The question was which biaxial strain in the (0001) plane brings the density of BaCd2P2 (P-3m1) to 5.35 g/cm³, give or take 0.01 g/cm³. I answered it with PBE runs in VASP. Keep in mind that the settings are limited to -0.8, 0, +0.8 and +1.6 %.

I began with a run at 0 %. It came out at 5.40 g/cm³. The value so far is too high. We know that stretching a crystal usually lowers its density. So I tried +1.6 % next. It gives 5.29 g/cm³. A straight line through the last two runs reaches the target at about +0.73 %. The nearest available setting is +0.8 %. It gave 5.34 g/cm³. This lies within the tolerance of the target. The search took three runs.